Tuning the minimum optical phonon frequency of Si3Ge (P-4m2) through the pressure

Here the task is to find which pressure gives Si3Ge (P-4m2) a minimum optical phonon frequency of 91.71 cm⁻¹, within 1.00 cm⁻¹, and PBEsol calculations in GPAW 26.7.0 do the work. Keep in mind, though, that runs are possible at 0, 1.5, 3 and 6 GPa and nowhere in between.

Our opening run at 0 GPa yields 112.56 cm⁻¹. The first run lay at the limit of the available settings, and its value is too high. Of the settings left, 3 GPa is taken next. The result is 102.81 cm⁻¹. The linear estimate from the last two runs is about 6.4 GPa. We take 6 GPa, as close as we can get, which gives 91.55 cm⁻¹. This lands close enough to 91.71 cm⁻¹, so we are done after three runs.